For Sr4ZrTi3O12 (Pmmm), we search for the pressure at which the volume per atom equals 12.40 Å³ within 0.02 Å³. All runs use rigid-ion Morse in LAMMPS. Runs are possible at 0, 2, 4 and 6 GPa, and at no other setting.

We start at 0 GPa and obtain 12.67 Å³.

The current result is too high. We use the fact that pressure lowers the volume per atom and choose 2 GPa as the next setting. This run gives 12.52 Å³.

The linear estimate from the last two runs points to about 3.6 GPa. We run at 4 GPa, the closest available setting, and obtain 12.39 Å³.

That is close enough to the target 12.40 Å³, and the search ends. It takes three runs in total.